**Screening crystals of space group P312 for a target lattice parameter a**

Which of the 11 crystals of space group P312 has a lattice parameter a of 5.313 Å, to within 0.030 Å? The lattice parameter a is calculated for one candidate at a time with PBEsol in Quantum ESPRESSO.

For all candidates, the mean atomic mass is available in advance:

| candidate | mean atomic mass (u) |
|---|---|
| Ti3O | 39.90 |
| ZrMoN2 | 53.80 |
| Nb6CN2 | 66.38 |
| NbAl10W | 45.55 |
| Li2FeP2Te6 | 81.57 |
| VMoN2 | 43.73 |
| Zr6CO | 71.92 |
| KMgNiIO6 | 34.50 |
| LiMgAlF6 | 19.14 |
| PbSbAsO6 | 55.54 |
| Ta4CN | 124.97 |

Earlier results for crystals of space group P312 show that those with a higher mean atomic mass mostly have a larger lattice parameter a, and this guides the choice of the next candidate.

First, NbAl10W is calculated, giving 4.913 Å.

Too low. The next choice is Zr6CO, whose mean atomic mass of 71.92 u is higher, and it yields 5.624 Å.

A linear estimate from the last two results suggests a mean atomic mass of roughly 60.39 u. The nearest remaining candidate is PbSbAsO6, at 55.54 u, which yields 5.151 Å.

The last two results, joined by a straight line, indicate a mean atomic mass of around 61.15 u. The closest candidate still available is Nb6CN2 (66.38 u). Its result is 5.301 Å.

This crystal meets the target of 5.313 Å, which concludes the search after four runs.